# Selecting among crystals of space group R3m by band gap

Among 11 crystals of space group R3m, we seek one with a band gap of 4.14 eV, allowing a deviation of 0.20 eV. Each candidate is calculated separately with HSE06, using VASP. The geometries come from an earlier relaxation with PBEsol and were kept as they were for the present calculations.

Before any calculation of the target property, the mean atomic mass of every candidate was already available, as listed below.

```
candidate   mean atomic mass (u)
GeS                           52
CsS3Br                        62
Mg2BiCl                       73
AsP                           53
AlBP2                         25
MgS                           28
Sr3TiMoO8                     41
ZnPbTeS                      108
InSbSe3                       95
MgPb4TeSe4                   130
Hg5Te2Se2S                   145
```

For crystals of space group R3m, earlier results show that the mean atomic mass and the band gap mostly move in opposite directions, with a higher mean atomic mass usually meaning a smaller band gap. This pattern guided which candidates were tried.

The first candidate is InSbSe3, which gives 0.00 eV.

Being below the target, this calls for a lower mean atomic mass. The next candidate is therefore MgS, whose mean atomic mass of 28 u leads to 4.56 eV.

A linear estimate from the last two results suggests a mean atomic mass of about 34 u. Among the crystals not yet calculated, Sr3TiMoO8 is the closest, at 41 u, and its result is 4.07 eV.

That result matches the target of 4.14 eV, so this crystal is the one that was sought.